The volume per atom of CdSe (zinc blende) as a function of the strain along [111] under uniaxial stress

To find the strain along [111] under uniaxial stress that brings the volume per atom of CdSe (zinc blende) to 28.47 Å³ within 0.01 Å³, a series of PBEsol calculations was run in VASP 6.6.1. Calculations are, however, available only at 0, +0.75, +1.5 and +2.25 %, so the answer must be drawn from these settings alone.

The first run, at 0 %, gives 28.24 Å³.

It is known that stretching a crystal usually gives it more volume. As the result obtained so far is too low, the search moves accordingly to +1.5 %, where the value is 28.39 Å³.

A straight line through the last two runs reaches the target at about +2.30 %. The nearest available setting is +2.25 %, which gives 28.47 Å³.

As this is within the tolerance of the target, the search is complete, having required three runs in all.